## A search among crystals that contain indium for a crystal with a given band gap

We look for a crystal among 12 crystals that contain indium whose band gap is 2.3 eV, to within 0.1 eV. Each candidate is calculated separately with PBE+D4, using CP2K. We took the crystal structures from an earlier relaxation with PBE.

The following table gives the known mean atomic mass of the candidates.

| candidate | structure | mean atomic mass (u) |
|---|---|---|
| AlGa2InO6 | R3 | 37.72 |
| Al3Ga2InAs6 | P1 | 65.40 |
| InCuSe2 | I-42d | 84.08 |
| Ga2InAsP2 | P4mm | 65.19 |
| In2O3 | Ia-3 | 55.53 |
| In4SbAs2P | Pmm2 | 95.23 |
| InN | wurtzite | 64.41 |
| InAs | wurtzite | 94.87 |
| AlInHgSe2O2 | C2 | 76.05 |
| AlGaIn2O6 | R3 | 42.23 |
| GaInO3 | R32 | 46.51 |
| AlInO3 | R-3c | 37.96 |

The choice is guided by earlier results for crystals that contain indium. In those, crystals with a higher mean atomic mass mostly show a smaller band gap. For Al3Ga2InAs6, the first candidate, the band gap is 0.7 eV. The value falls short of the target. A candidate with a lower mean atomic mass is AlGa2InO6 (37.72 u), and its result is 2.3 eV. This value matches the target of 2.3 eV, so the crystal is the one sought, and we stop here.